Our target is a density of 4.58 g/cm³ for ScAlO3 (R-3c), within 0.02 g/cm³, and the setting to vary is the pressure. Each run is a PBEsol calculation in VASP 6.6.1. Only certain settings are open to the calculations here, namely 0, 5, 10, 15 and 20 GPa.

A first calculation at 0 GPa comes out at 4.23 g/cm³. So far the value is too low. Since pressure raises the density, the next setting to try is 5 GPa, which gives 4.33 g/cm³. Since the last step helped but did not reach the target, the following run is further along, at 10 GPa, with a result of 4.42 g/cm³. The linear estimate from the two latest runs is about 18.9 GPa. Running at 20 GPa, the nearest possible setting, gives 4.59 g/cm³. That is within the tolerance, so the search stops here.